Among 11 crystals that contain zirconium, we want one whose formation energy comes to -2.267 eV/atom, within 0.080 eV/atom. Calculations run one candidate at a time with PBE in VASP. The mean atomic mass of each candidate is known beforehand and is shown below.

```
candidate    structure  mean atomic mass (u)
Ca2Zr2SO5       Pmn2_1                  37.5
ZrTiGe2O6         I4mm                  38.0
ZrRu         CsCl type                  96.1
Zr4CoAu           I422                 103.5
ZrHfRu3N5         Imm2                  64.3
ZrPdRuSi2        I-4m2                  71.0
ZrTa2Si4Ge2         C2                  79.0
Zr3SnPb2O9      P4/mmm                  63.4
Zr2TaAlW4       P4/mmm                 140.7
Sr2Zr2Se3O3       Pmmm                  64.3
ZrGeO3            P4mm                  42.4
```

In earlier results for crystals that contain zirconium, the ones whose mean atomic mass is higher mostly have a formation energy that is higher, so the mean atomic mass is a useful guide here.

1. First up is Zr4CoAu, with a formation energy of -0.302 eV/atom.
2. Being too high, this points towards a lower mean atomic mass. The candidate ZrGeO3, with a mean atomic mass of 42.4 u, gives -2.274 eV/atom.

This is the crystal we were looking for, so the search stops here.